## How the share of Al replaced by Sc is chosen to give AlN (wurtzite) a wanted volume per atom

A value of the share of Al replaced by Sc is looked for at which the volume per atom of AlN (wurtzite) lies within 0.100 Å³ of 12.291 Å³. The calculations are done in Quantum ESPRESSO 7.5 with PBEsol. For this question, the settings at which runs can be carried out are 0, 25, 50, 75 and 100 %, and no others.

The first run is made at 25 %, and a value of 11.340 Å³ is obtained. So far the value is too low. One run is not enough to show which way to go, so the calculation is repeated at 0 %, giving 10.479 Å³. By a linear estimate through the last two points, about 53 % would be needed. The run is therefore made at 50 %, the nearest available setting, and gives 11.452 Å³. A linear estimate from the last two runs puts the target at about 93 %. Since the nearest setting that can be used is 100 %, the next run is made there. It gives 13.129 Å³. A straight line through the last two runs reaches the target at about 75 %. The nearest setting available is 75 %, where 12.345 Å³ is obtained. The difference from the target, 12.291 Å³, is now within the tolerance, so the search can be ended.

A complete list of the runs, in the order in which they were made, is given below.

| share replaced (%) | volume per atom (Å³) |
|---|---|
| 25 | 11.340 |
| 0 | 10.479 |
| 50 | 11.452 |
| 100 | 13.129 |
| 75 | 12.345 |